Using r2SCAN in VASP 6.6.1, we will search for the pressure at which the volume per atom of In3Ni2Pd (Cmmm) comes to 17.726 Å³, allowing a deviation of 0.070 Å³. Keep in mind that runs can only be done at the following settings: 0, 3, 6 and 12 GPa.

The first calculation, at 6 GPa, gives 17.376 Å³.
So far the value is too low. Since pressure lowers the volume per atom, the next setting should lie on the side this points to, so we try 0 GPa. It gives 18.204 Å³.
A straight line through the last two runs reaches the target at about 3.5 GPa. The nearest available setting is 3 GPa, which gives 17.764 Å³.
This result is close enough to the target of 17.726 Å³, and the search stops here after three runs.